This section searches 9 crystals of space group Pm-3m for a shear modulus of 69 GPa within 5 GPa, calculating one candidate at a time with PBE in Quantum ESPRESSO. For each candidate, the table below gives the volume per atom obtained in previous calculations.

```
candidate  volume per atom (Å³)
CsLi3F4                  17.172
Ca3GeP                   31.201
Ca3GeN                   22.360
Mg4N                     17.221
Na4Br3F                  24.805
Zr3NbN4                  11.775
Y4P3N                    20.956
Ca3GeAs                  33.249
Hf3TiN4                  11.284
```

Among crystals of space group Pm-3m, a larger volume per atom has mostly gone with a lower shear modulus in earlier results, and the choice is made accordingly.

The search begins with Zr3NbN4. Its shear modulus is 148 GPa. The value lies above the target. Choosing a larger volume per atom, the next candidate is Y4P3N at 20.956 Å³, giving 67 GPa. The crystal thus meets the target of 69 GPa, and no further candidate is examined.